**Searching crystals of space group P-43m for a target electronic permittivity**

Which of 12 crystals of space group P-43m has an electronic permittivity of 5.750, within 0.200? I calculate the electronic permittivity with PBE in the unnamed code, one candidate at a time. For each candidate, the band gap is available from earlier calculations:

```
candidate	band gap (eV)
Ga3AlN4	2.15
Na3CuI4	2.14
NbAg3Se4	1.38
Al3BN4	3.37
Na3Li5Se4	2.66
TaCu3S4	1.91
Y3ZnTlP4	1.06
VCu3S4	1.02
Na3CuBr4	1.73
Na3CuCl4	1.79
Be4SeS3	2.66
Al3BP4	1.04
```

I chose candidates with this in mind: among crystals of space group P-43m, earlier results show that the electronic permittivity is mostly lower where the band gap is larger. I start with Na3CuCl4, whose electronic permittivity comes out at 2.525. That is too low, so I take a crystal with a smaller band gap next: VCu3S4, with 1.02 eV. It gives 7.143. From a straight line through the last two points, the target should lie at a band gap of about 1.25 eV. Among the remaining crystals, NbAg3Se4 at 1.38 eV is closest. It gives 5.632. With this result, the search is complete. This is the crystal I was after.